This search targets a mean nearest-neighbour distance of 1.9860 Å (within 0.0020 Å) for CaCo2CO (Fmmm), varying the pressure. All runs use PBE in VASP. Runs can be performed at 0, 2, 4 and 8 GPa, but not at any intermediate setting.

We start at 0 GPa, which gives 1.9965 Å. Given that pressure usually brings the atoms closer together, we step from a result that is too high to 4 GPa. There we find 1.9754 Å.

A straight line through the last two runs reaches the target at about 2.0 GPa. The nearest available setting, 2 GPa, gives 1.9852 Å. This lies within the tolerance, which completes the search.